Which strain along [010] under uniaxial stress gives ZnWO4 (P2/c) the volume per atom we want?

The task is to find the strain along [010] under uniaxial stress at which ZnWO4 (P2/c) has a volume per atom of 11.550 Å³, within 0.008 Å³, using PBE calculations in VASP. The calculations can only be run at a fixed set of settings: -1, 0, +1 and +2 %.

The first run, at 0 %, gives 11.437 Å³. The result so far is too low, and physics points the way: stretching a crystal usually gives it more volume. Moving accordingly to +1 % gives 11.490 Å³. A linear estimate puts the target at about +2.1 %. With +2 % as the closest available setting, the calculation returns 11.549 Å³. Close enough: the search is complete.